Which of 12 crystals of space group Cmm2 that contain oxygen has a density of 9.225 g/cm³, within 0.200 g/cm³? The density is calculated for one candidate at a time with PBEsol in Quantum ESPRESSO.

The mean atomic mass of each candidate is already known and listed below.

| candidate | mean atomic mass (u) |
|---|---|
| TiIrW2O8 | 61.31 |
| Zr2SiGeO8 | 34.26 |
| TiNbV2O8 | 30.89 |
| TaIr2WO8 | 73.10 |
| IrRuW2O8 | 65.75 |
| SiGePb2O8 | 53.59 |
| Ba2CaTi3O9 | 40.16 |
| Hf2NbVO8 | 52.40 |
| Hf2TiSiO8 | 46.74 |
| Hf2TiNbO8 | 52.15 |
| Ti2TaVO8 | 37.97 |
| W2SiGeO8 | 49.70 |

For crystals of space group Cmm2 that contain oxygen, previous calculations show a trend: the mean atomic mass and the density mostly rise together. A higher mean atomic mass therefore suggests a higher density. Starting with IrRuW2O8, we obtain a density of 10.066 g/cm³. This is too high, so a crystal with a lower mean atomic mass is next: TiIrW2O8, with 61.31 u. It gives 9.362 g/cm³. The search stops here, since this crystal meets the requirement. It took two runs.